The objective is a lattice parameter c of 7.581 Å for ZrTa2NbSi4 (Pmmm), to within 0.005 Å, by adjusting the pressure. Each run is a PET-OMat-S calculation in UPET. Calculations are available only at the following settings: 0, 3, 6 and 9 GPa.

An initial run is made at 0 GPa and gives 7.615 Å.

At this stage the result is too high. It is known that pressure usually shortens the lattice parameters. The search therefore moves to 3 GPa, where the value is 7.578 Å. The result is close enough to the target, and the search stops after two runs.